At which thickness of a hydrogen-capped film with (10-10) faces does the electron affinity of SiGe (wurtzite) reach 3.54 eV, within 0.01 eV? I answer this with r2SCAN calculations in VASP 6.6.1. You can choose among 6.8, 10.1, 13.5 and 16.9 Å, since these are the settings at which runs can be done.

I begin with 6.8 Å, which yields 3.39 eV.

Because the first setting was already the last one available in its direction, a value that is too low leaves me with one side to search. I pick 10.1 Å and obtain 3.47 eV.

Still not far enough, although the direction is right. The run at 16.9 Å gives 3.54 eV.

The result lies within the tolerance, so I am done after three runs.

I summarize the runs described so far in this table, keeping the order in which they were done.

```
thickness (Å)  electron affinity (eV)
6.8                              3.39
10.1                             3.47
16.9                             3.54
```